# Screening crystals of space group P4/mmm for a chosen formation energy

Here 11 crystals of space group P4/mmm are screened for a formation energy of -2.5527 eV/atom, with a tolerance of 0.1000 eV/atom, by calculating one candidate after the other with r2SCAN in VASP. Earlier calculations already give the mean nearest-neighbour distance for every candidate, as listed here:

\begin{tabular}{lr}
\hline
candidate & mean nearest-neighbour distance (Å) \\
\hline
In2TeS & 2.9787 \\
LuPb2AsO6 & 2.1165 \\
Sr2NbSnO6 & 2.1972 \\
Ba2Zr3SnO9 & 2.2611 \\
CuPt2W & 2.6923 \\
Al4CoNi2Pt & 2.4962 \\
Al4CoPtRu2 & 2.5420 \\
LaTiTeO2 & 2.3800 \\
CdPd & 2.8332 \\
SrAl2SnO6 & 1.9870 \\
ZrVC2 & 2.2067 \\
\hline
\end{tabular}

The choice of candidates is guided by earlier results for crystals of space group P4/mmm, in which a larger mean nearest-neighbour distance has mostly gone together with a higher formation energy.

The search begins with Al4CoNi2Pt, for which the formation energy is -0.7236 eV/atom.

Being too high, this calls for a candidate with a mean nearest-neighbour distance that is smaller. SrAl2SnO6, at 1.9870 Å, gives -2.5446 eV/atom.

Since this meets the target value -2.5527 eV/atom, the search is finished.